The aim is to find the biaxial strain in the (001) plane at which Cs2NiBrCl5 (I4mm) has a volume per atom of 32.91 Å³, within 0.08 Å³. The volume per atom is calculated with PET-OMat-S in UPET. Runs are possible only at the following settings: -1.2, 0, +1.2 and +2.4 %.

A first calculation at -1.2 % gives 31.86 Å³. With the result too low, the search turns to the side indicated by physics: stretching a crystal usually gives it more volume. Accordingly, 0 % is run next and returns 32.25 Å³. A straight line through the last two runs reaches the target at about +2.0 %. The nearest available setting is +2.4 %, which gives 33.10 Å³. The runs at 0 % and +2.4 % lie on either side of the target. A run at +1.2 %, between them, yields 32.68 Å³. Neither +1.2 % nor +2.4 % reaches the tolerance, although the target of 32.91 Å³ lies between their results and the two settings are neighbours. The search therefore ends without a match. Closest: +2.4 %, with 33.10 Å³. By linear interpolation, the target would be reached at about +1.9 %.